Finding the right effective hole mass among crystals of four elements

Which of 10 crystals of four elements has an effective hole mass of 0.26 mₑ, to within 0.06 mₑ? To find out, the effective hole mass is calculated for one candidate at a time with PBEsol in FLEUR MaX-R8.1. Before any of these values were calculated, the structures were relaxed using HSE06. The minimum direct gap of every candidate is known from earlier calculations and is listed here.

\begin{tabular}{lr}
\hline
candidate & minimum direct gap (eV) \\
\hline
BeCdSi2As4 (I-4) & 1.174 \\
ScCdPS (R3m) & 2.052 \\
ScTaSn2O6 (Fm-3m) & 1.779 \\
La2ScAlO6 (C2/m) & 4.040 \\
Mg5HgSe2S4 (P3m1) & 1.195 \\
Lu2CdSiO6 (R-3) & 3.622 \\
Ga2CuPS2 (I-4m2) & 0.364 \\
LuMgNO (P4/mmm) & 0.815 \\
Lu2ScAlO6 (C2/m) & 3.828 \\
AlCdPS (R3m) & 1.703 \\
\hline
\end{tabular}

Among crystals of four elements, a larger minimum direct gap has usually gone hand in hand with a larger effective hole mass. That pattern steers the search.

1. We start with AlCdPS, which gives 0.33 mₑ.
2. To bring the value down, the next choice has a smaller minimum direct gap: Mg5HgSe2S4, at 1.195 eV, giving 0.46 mₑ.
3. Mg5HgSe2S4 goes the wrong way, which shows that the minimum direct gap alone does not decide the outcome. The search continues. To bring the value down, the next choice has a smaller minimum direct gap: LuMgNO, at 0.815 eV, giving 0.24 mₑ.

This crystal is the one the search set out to find.